### The bulk modulus of crystals of space group P-3m1 that contain silicon: a search for a given value

To identify which of 11 crystals of space group P-3m1 that contain silicon reaches a bulk modulus of 51 GPa within 5 GPa, the bulk modulus is calculated candidate by candidate with PET-OMat-S as implemented in UPET 0.3.1. The formation energy of each candidate, known from earlier calculations, is listed in the following table.

| candidate | formation energy (eV/atom) |
|---|---|
| CoPd2Si6 | -0.299 |
| CoIr2Si6 | -0.463 |
| NiIr2Si6 | -0.444 |
| YTi2Si2 | -0.401 |
| Ti5TaSi2C4 | -0.847 |
| YAl2SiGe | -0.400 |
| FeCo2Si6 | -0.378 |
| YTaBe2Si2 | -0.516 |
| Ba2EuSi6 | -0.391 |
| Zr5TaSi2C4 | -0.826 |
| BaCaSi4 | -0.338 |

For crystals of space group P-3m1 that contain silicon, it is known from earlier results that the bulk modulus is mostly lower where the formation energy is higher. This relation served as a guide in the search.

The search is begun with Zr5TaSi2C4, giving 171 GPa. This result is too high, so a crystal with a higher formation energy is taken next: Ba2EuSi6, with a formation energy of -0.391 eV/atom. It gives 53 GPa. This crystal meets the target within the tolerance and is thus the one being looked for.